### Determination of the pressure at which H3C4S2NO (P-1) attains a specified effective hole mass

This record addresses the following question: at which pressure does the effective hole mass of H3C4S2NO (P-1) reach 0.365 mₑ, within 0.020 mₑ? The answer is determined by calculations with r2SCAN+rVV10 in the unnamed plane-wave code. Results exist for the settings 0, 1.5, 3 and 6 GPa only. Intermediate settings were not computed.

The search begins at 1.5 GPa, where the result is 0.589 mₑ. The value is higher than required. A second run, at 3 GPa, is needed to see which way it changes, and it gives 0.490 mₑ. A linear estimate from the last two results places the target near 4.9 GPa. The closest setting, 6 GPa, gives 0.352 mₑ. This is within the tolerance, and the search ends here.